Searching crystals that contain strontium for a target mean nearest-neighbour distance

Target: a mean nearest-neighbour distance of 2.6287 Å ± 0.0300 Å, sought among 13 crystals that contain strontium. Each candidate is a separate SevenNet-l3i5 calculation in SevenNet. Known values of mean atomic mass for all candidates:

```
candidate    structure  mean atomic mass (u)
SrHf2PbO6        P-6m2                  74.8
SrCaRu2O6       P4/mmm                  42.6
Sr2LiReO6         I4/m                  46.4
BaSrDyTaO6       F-43m                  66.4
SrCaZr2O6         Pmm2                  40.6
SrZrNi4P4         C2/m                  53.8
Sr2Ni2O5        P4/mmm                  41.4
BaSrTi2O6         P4mm                  41.7
BaSrTi2S6        P-6m2                  51.3
SrCO3             Pnma                  29.5
Sr3SnO           Pm-3m                  79.5
BaSrZrTiO6        Pmm2                  46.0
Sr3Ca       Cu3Au type                  75.7
```

Earlier work on crystals that contain strontium suggests that their mean atomic masses and mean nearest-neighbour distances mostly rise together, a higher mean atomic mass going with a larger mean nearest-neighbour distance. That guided the selection here. A first calculation for SrCaZr2O6 returns 2.1495 Å. As the result falls short of the target, the next candidate has a higher mean atomic mass. BaSrTi2S6 (51.3 u) yields 2.6168 Å. This crystal is therefore the one sought, and the search ends here.